For 10 elemental crystals, the question is which one reaches a transverse speed of sound of 3.27 km/s within 0.10 km/s. One candidate after another is calculated with MACE-MPA-0, using MACE 0.3.16.

Each candidate's mean nearest-neighbour distance, from earlier calculations, appears in the table below.

| candidate | structure | mean nearest-neighbour distance (Å) |
|---|---|---|
| Pb | fcc | 3.5360 |
| Au | hcp | 2.9369 |
| Tc | hcp | 2.7094 |
| Zn | hcp | 2.6523 |
| Pm | fcc | 3.6564 |
| Rh | fcc | 2.7149 |
| Ni | fcc | 2.4900 |
| Sb | Pm-3m | 3.1061 |
| Ni | hcp | 2.4874 |
| Si | I4_1/amd | 2.4909 |

For elemental crystals, earlier results indicate that the transverse speed of sound is mostly lower where the mean nearest-neighbour distance is larger. This trend guides the choice.

Calculation begins with Sb, which gives 1.90 km/s.

A smaller mean nearest-neighbour distance is needed after this low result, and Ni (fcc), at 2.4900 Å, is calculated next, giving 3.26 km/s.

The result matches the target of 3.27 km/s within the tolerance, so this is the crystal that was looked for.